We are looking for a crystal among 8 films that contain lithium whose ionisation energy is 6.232 eV to within 0.070 eV. The ionisation energy is calculated for one candidate after another, using LAK in VASP 6.6.1. The structures themselves come from an earlier relaxation with r2SCAN, not from the method used for the properties.

Earlier calculations already give the band gap of each candidate, as listed in the following table.

| candidate | crystal structure | film | band gap (eV) |
|---|---|---|---|
| Li2GeO3(100) | Cmc2_1 | 9.7 Å | 4.6 |
| LiC(100) | Immm | 5.4 Å | 3.9 |
| Li2CN2(100) | I4/mmm | 3.7 Å | 3.8 |
| Li2S(11-20) | P6_3/mmc | 5.8 Å | 3.4 |
| Li4HN(110) | I4_1/a | 6.8 Å | 1.9 |
| LiCl(110) | rock salt | 3.6 Å | 5.9 |
| Li2GePbS4(100) | I-42m | 16.2 Å | 2.3 |
| LiBO2(010) | P2_1/c | 6.6 Å | 5.9 |

To choose among the candidates, we relied on a trend seen in earlier results for films that contain lithium: a larger band gap mostly goes with a higher ionisation energy.

1. We start with Li2S(11-20). Its ionisation energy is 5.338 eV.
2. Since we are below the target, we look for a larger band gap. For Li2GeO3(100) it is 4.6 eV, and the result is 6.556 eV.
3. If the result changes linearly with the band gap through the last two points, the target lies at about 4.3 eV. We therefore take LiC(100), whose band gap of 3.9 eV is the closest left, and get 6.262 eV.

This crystal is therefore the one we set out to find, with 6.232 eV as the target, and no further candidates needed checking.